The target was a volume per atom of 16.90 Å³, within 0.06 Å³, for TiPtGe (half-Heusler), to be reached by choosing the biaxial strain in the (110) plane. The calculations were done with PET-MAD-S 1.6 in UPET. Only -3, -1.5, 0, +1.5 and +3 % were available as settings for the runs.

The first calculation was done at 0 % and gave 17.54 Å³. At this point the result was too high. It is known that stretching a crystal usually gives it more volume, so the search moved to -1.5 %. This gave 17.24 Å³.

A linear estimate from the last two runs put the target at about -3.2 %, so the next run was at -3 %, the closest setting available. It gave 16.92 Å³. The result matched the target of 16.90 Å³ within the tolerance, and no further runs were made.

The table below lists all runs described above, in the order in which they were made.

| strain (%) | volume per atom (Å³) |
|---|---|
| 0 | 17.54 |
| -1.5 | 17.24 |
| -3 | 16.92 |